We wanted to find the pressure at which NiSi (Pnma) had a lattice parameter b of 3.3407 Å, give or take 0.0020 Å. For that we ran PBEsol in the unnamed plane-wave code. Only the settings 0, 5, 10, 15 and 20 GPa are admissible for the calculations.

To begin with we ran at 20 GPa, and the result was 3.3220 Å. Since pressure usually shortens the lattice parameters, and our value was too low, we went to 10 GPa next. It came out at 3.3310 Å.

We drew a straight line through the last two points, which hit the target near −0.8 GPa. We ran at 0 GPa, the closest setting we had, and got 3.3556 Å. From the last two runs, a linear estimate gave about 6.1 GPa. We could not run exactly there, so we took 5 GPa and got 3.3406 Å. That met the target. At 5 GPa we had 3.3406 Å, close enough to 3.3407 Å, after four runs.